**Pressure as a control parameter for the density of TiGeO4 (F-43m)**

For TiGeO4 (F-43m), the pressure is sought at which the density comes to 2.347 g/cm³, with a tolerance of 0.006 g/cm³. Each run is a PBEsol calculation in VASP 6.6.1. Calculations are available only at 0, 1.5, 3, 4.5 and 6 GPa.

The first run, at 0 GPa, gives 2.256 g/cm³. So far the value is too low. It is known that pressure raises the density. The next run accordingly used 1.5 GPa and obtained 2.288 g/cm³. A straight line through the previous two results crosses the target at about 4.3 GPa. Taking the nearest available setting, 4.5 GPa, yields 2.348 g/cm³. With this result inside the tolerance, the search is complete.